The aim is to find, among 8 crystals that contain gallium, one with a minimum direct gap of 1.5 eV, within 0.1 eV. Candidates are calculated one after the other with LDA in GPAW. All calculations start from structures relaxed earlier with r2SCAN.

For each candidate, the mean atomic mass is known in advance. The table lists it.

| candidate | mean atomic mass (u) |
|---|---|
| Ga2CdSe4 (I-4) | 81.11 |
| Ga4CO4 (Cmc2_1) | 39.43 |
| Al3Ga2InP6 (Pm) | 43.42 |
| Al5GaN6 (P31m) | 24.06 |
| Ga5InP6 (Cm) | 54.11 |
| Ga5InN6 (P3m1) | 45.62 |
| AlGa2As3 (Imm2) | 65.20 |
| Al3GaO6 (Cm) | 24.67 |

The choice of the next candidate follows a trend from earlier results for crystals that contain gallium: where the mean atomic mass is higher, the minimum direct gap is mostly smaller.

First, Ga4CO4 is calculated. Result: 2.8 eV.

Too high. A crystal with a higher mean atomic mass is chosen, Ga5InP6 (54.11 u), and gives 1.2 eV.

The last two results define a straight line that reaches the target at a mean atomic mass of about 51.36 u. The next candidate, Ga5InN6 (45.62 u), gives 0.9 eV.

With Ga5InN6, the value moved away from the target instead of toward it. The mean atomic mass is only a rough guide. The search proceeds. Since the value is below the target, the search moves to a lower mean atomic mass. Al3Ga2InP6, at 43.42 u, yields 1.4 eV.

The crystal meets the criterion, so no further candidate is needed. Total: four runs.